Using the unnamed code with PBEsol, we search for the share of O replaced by S that brings the maximum gap near the Fermi level of MgAl2O4 (Cmcm) to 4.398 eV within 0.030 eV. Calculations are available only at 0, 2.5, 4.17 and 6.25 %.

A first calculation at 0 % returns 5.074 eV.

The first run used a setting at one end of the available range and gave a value above the target, so only settings on one side remain. The next run, at 2.5 %, gives 4.410 eV. This value falls inside the tolerance, which concludes the search.